Our task is to find the strain along a shortest lattice vector under uniaxial stress for which the electron affinity of Sn2SeS3 (single layer) comes to 5.371 eV, allowing a deviation of 0.020 eV. The calculations are done with HSE06 in VASP. Keep in mind that a different method, r2SCAN, was used to relax the crystal structures before these calculations were done. Runs were not possible at arbitrary settings. We could use 0, +1.5, +3 and +6 % and no others.

At 0 %, the starting point, the calculation yields 5.066 eV. With the starting setting at one extreme and its result too low, the remaining options all lay in one direction. Following that direction, +3 % was run next and gave 5.211 eV. A linear estimate from the last two runs puts the target at roughly +6.3 %. The nearest setting available is +6 %, and the run there yields 5.377 eV. That is close enough to the target of 5.371 eV, and no further runs were needed. In total the search took three runs.